Finding a crystal with a given band gap among crystals of space group P-1

Among 10 crystals of space group P-1, which one has a band gap close to 4.54 eV? We accept anything within 0.20 eV. Each run is a PBEsol calculation in VASP.

The table below lists the volume per atom for each candidate. These values come from earlier calculations.

| candidate | volume per atom (Å³) |
|---|---|
| MgAl4 | 17.3 |
| La3CI5 | 36.7 |
| Sr3Cu2PbO6 | 14.4 |
| SiGeSn2Se8 | 24.4 |
| La3SiI5 | 39.6 |
| In8SiGeO16 | 13.1 |
| KLi4NbO5 | 10.8 |
| Al2SiO5 | 9.2 |
| La3GeI5 | 39.1 |
| AlCuPt2F12 | 12.4 |

Earlier results for crystals of space group P-1 show a trend. Those with a larger volume per atom mostly have a smaller band gap. We use this to guide the choice.

The first candidate is AlCuPt2F12. Its band gap comes out at 0.73 eV. The result is too low, so the next volume per atom should be smaller. Al2SiO5 has 9.2 Å³. It gives 5.53 eV. A linear estimate from the last two points says the volume per atom should be about 9.9 Å³. The closest remaining candidate is KLi4NbO5, with 10.8 Å³. Its result is 4.02 eV. Start with the rule that guided the search. Combined with our results, it says the volume per atom should lie between 9.2 Å³ and 10.8 Å³. Then compare that with the candidates still untried. There is no overlap. The nearest we came was 4.02 eV, for KLi4NbO5. So we stop here without finding the crystal we wanted.